Which biaxial strain in the (001) plane yields the wanted maximum zone-centre phonon frequency without LO shift in Al2CoRu (P4/mmm)

The goal is the biaxial strain in the (001) plane at which Al2CoRu (P4/mmm) has a maximum zone-centre phonon frequency without LO shift of 345.25 cm⁻¹, to within 0.70 cm⁻¹. Each run uses SevenNet-l3i5 in SevenNet 0.13.0. Calculations can be done for -2.4, -1.6, -0.8 and 0 % and for no other setting.

At -1.6 %, the result is 340.94 cm⁻¹.

The result lies below the target. Which way to move is not yet clear, so a second run follows at 0 %. It gives 347.27 cm⁻¹.

A linear estimate from the last two points gives about -0.51 %. We run the closest available setting, -0.8 %, and get 344.79 cm⁻¹.

Close enough to the target of 345.25 cm⁻¹. The search ends after three runs.